Using r2SCAN in VASP, I calculate the defect formation energy of 14 titanium vacancies one by one until one comes to 2.405 eV, within 0.300 eV.

The table below lists the outward shift of the neighbours of each candidate, taken from earlier calculations.

| candidate | crystal structure | defect | mean outward shift of neighbours (Å) |
|---|---|---|---|
| Ti5CN4 | C2/m | Ti vacancy (next to 6 N), cell of 29 atoms | 0.09 |
| HfTi2NbSi8 | Pm | Ti vacancy (site 1 of 2), cell of 23 atoms | -0.08 |
| TiBe12 | I4/mmm | Ti vacancy, cell of 51 atoms | 0.01 |
| HfTi3Ni4Si4 | P-43m | Ti vacancy, cell of 23 atoms | -0.06 |
| Ti5NbRu6 | I4/mmm | Ti vacancy (site 1 of 3), cell of 23 atoms | 0.01 |
| TiPtSi | Pnma | Ti vacancy, cell of 23 atoms | -0.02 |
| HfTi4Pb5O15 | Cm | Ti vacancy (site 2 of 4), cell of 24 atoms | 0.27 |
| ZrTi3C3N | R3m | Ti vacancy (site 3 of 3), cell of 31 atoms | 0.09 |
| Hf3TiC4 | Pmmm | Ti vacancy, cell of 31 atoms | 0.13 |
| Ti3CN2 | P-3m1 | Ti vacancy (next to 6 N), cell of 23 atoms | 0.09 |
| Zr2HfTiN4 | R3m | Ti vacancy, cell of 31 atoms | 0.11 |
| TiTaRe2 | Heusler | Ti vacancy, cell of 31 atoms | 0.00 |
| Ti2Ag2SiGe | Pmn2_1 | Ti vacancy (7-fold site), cell of 23 atoms | -0.03 |
| TiTaWN3 | P3m1 | Ti vacancy, cell of 23 atoms | 0.07 |

Among titanium vacancies, earlier results show that a larger outward shift of the neighbours mostly comes with a higher defect formation energy. So I use the outward shift of the neighbours to decide which candidate to try.

I start with the Ti vacancy in Zr2HfTiN4. The calculation gives 2.791 eV. I need a lower value, so I go to a crystal with a smaller outward shift of the neighbours. For the Ti vacancy in Ti5CN4, with 0.09 Å, I get 3.449 eV. This does not follow the rule of thumb: the result for the Ti vacancy in Ti5CN4 is further from the target. So outward shift of the neighbours is not everything, and the search goes on. Since the value is too high, I move to the Ti vacancy in TiTaWN3, whose outward shift of the neighbours is smaller at 0.07 Å. The result is 3.004 eV. Since the value is too high, I move to the Ti vacancy in TiBe12, whose outward shift of the neighbours is smaller at 0.01 Å. The result is 2.434 eV. With this result I have found the crystal I was looking for.